The aim was to find the biaxial strain in the (0001) plane at which the density of BaCa2F6 (P-3m1) reached 4.154 g/cm³ within 0.007 g/cm³. This was determined from PET-OMAD-S+D3(BJ) calculations in UPET. The grid of settings comprised -1.6, -0.8, 0, +0.8 and +1.6 % only.

A first calculation was made at 0 % and gave 4.082 g/cm³. The result was too low. It is known that stretching a crystal usually lowers its density. The search therefore moved to -0.8 %, and this run gave 4.116 g/cm³. The straight line through the previous two runs crossed the target at about -1.69 %. At -1.6 %, the setting nearest to this, the value was 4.151 g/cm³. The result met the target of 4.154 g/cm³ within the tolerance, so no further runs were made.